The task is to find the biaxial strain in the (001) plane at which InHO2 (Pmn2_1) has a mean nearest-neighbour distance of 1.4341 Å, to within 0.0010 Å. The calculations use PET-OMat-S in UPET. Only the settings -3.6, -2.4, -1.2 and 0 % are available for runs.

The first run, at 0 %, gives 1.4480 Å.

The value so far is too high. Since stretching a crystal usually moves its atoms apart, the next run uses -1.2 %. It gives 1.4404 Å.

A straight line through the last two runs reaches the target at about -2.2 %. The nearest available setting is -2.4 %, which gives 1.4335 Å.

The result lies within the tolerance, and the target of 1.4341 Å is met after three runs.